Among 9 films that contain fluorine, we look for one with an ionisation energy of 7.1 eV, to within 0.1 eV. Each candidate is calculated in turn with PBE, using CP2K 2026.2. The geometry of each crystal comes from an earlier relaxation with r2SCAN.

The table below gives the band gap of the candidates, as found in earlier calculations.

| candidate | crystal structure | film | band gap (eV) |
|---|---|---|---|
| K2TiF6(10-10) | P-3m1 | 19.8 Å | 4.92 |
| Li2VO2F(110) | C2/m | 7.9 Å | 0.50 |
| Rb2SiF6(110) | Fm-3m | 6.1 Å | 6.57 |
| K2SiF6(110) | Fm-3m | 11.4 Å | 6.94 |
| NaBF4(001) | Cmcm | 13.7 Å | 7.92 |
| BaSrF4(100) | P4/nmm | 4.2 Å | 5.77 |
| BaClF(100) | P4/nmm | 10.9 Å | 4.92 |
| Li2TiF6(001) | P4_2/mnm | 18.1 Å | 4.57 |
| KSrCO3F(11-20) | P-6m2 | 5.2 Å | 3.46 |

We are guided by earlier results for films that contain fluorine, in which those with a larger band gap mostly show a higher ionisation energy. First we calculate K2SiF6(110) and obtain 8.3 eV. That is too high, so we turn to a crystal with a smaller band gap: BaSrF4(100), whose band gap is 5.77 eV. It gives 6.8 eV. If we draw a straight line through the last two results, the target falls at a band gap of roughly 6.00 eV. The closest candidate left is Rb2SiF6(110), at 6.57 eV, which yields 8.0 eV. The search closes here without finding the crystal. From what we have computed, and from the rule that steered us, its band gap ought to lie between 5.77 eV and 6.57 eV. There is, however, no remaining candidate in that range. Of everything tried, BaSrF4(100) came closest, with 6.8 eV.